At which biaxial strain in the (11-20) plane does the density of ZnTe (wurtzite) reach 5.923 g/cm³, within 0.020 g/cm³? Calculations with PBEsol in VASP answer this. We can run at -3, -1.5, 0, +1.5 and +3 % and at no other setting.

The first run, at 0 %, gives 5.732 g/cm³. The value so far is too low. Since stretching a crystal usually lowers its density, the next setting is -3 %, which gives 5.932 g/cm³.

That matches 5.923 g/cm³ within tolerance, so the search stops here, after two runs. Interpolation between the runs gives about -2.86 % for exactly 5.923 g/cm³.